# Which of the crystals of four elements comes closest to the wanted effective hole mass

Which of 10 crystals of four elements has an effective hole mass of 0.726 mₑ, within 0.100 mₑ? The effective hole mass is calculated with PBE in Quantum ESPRESSO 7.5, one candidate at a time.

Earlier calculations give the band gap for every candidate. The values are as follows.

| candidate | structure | band gap (eV) |
|---|---|---|
| MgZn2CdSe4 | P-42m | 1.225 |
| ZrHfPb2O6 | P4mm | 2.253 |
| Al3Ga2SbP4 | Cm | 0.761 |
| Ti2SnPb3O9 | Cm | 2.233 |
| AlGaBSb3 | C222_1 | 0.509 |
| LaSc2BiO6 | R32 | 1.866 |
| BaCu2PI | I4mm | 0.296 |
| Li2TaOF5 | P3_1 | 4.744 |
| YAlInN3 | P3m1 | 1.580 |
| Zn5Te2SeS2 | I-4m2 | 0.906 |

Previous results for crystals of four elements relate the two properties. Those with a larger band gap mostly have a larger effective hole mass, and this directs the choice.

Starting with AlGaBSb3, the result is 0.112 mₑ.

The result falls short of the target. The next candidate should have a larger band gap, and MgZn2CdSe4, at 1.225 eV, is chosen. It yields 0.277 mₑ.

A value below the target calls for a larger band gap. The choice is YAlInN3, whose band gap is 1.580 eV, and its result is 0.682 mₑ.

This crystal is the one sought, and the search ends.